## Finding the biaxial strain in the (001) plane for a set strain normal to the plane in TiMoSnTe6 (Cm)

This entry finds the biaxial strain in the (001) plane at which the strain normal to the plane of TiMoSnTe6 (Cm) reaches −0.15 %, within 0.04 %. Calculations with rev-vdW-DF2 in VASP supply each value. Runs are possible at -1, -0.5, +0.5 and +1 % only.

A first run at +1 % returns −0.32 %. The value so far is too low. Since a crystal that is stretched in a plane usually gets thinner across it, the search moves to −0.5 %, which gives 0.22 %.

By a linear estimate from the last two runs, the target lies at about +0.53 %. At the nearest setting, +0.5 %, the result is −0.14 %. With this result inside the tolerance, the search concludes after three runs.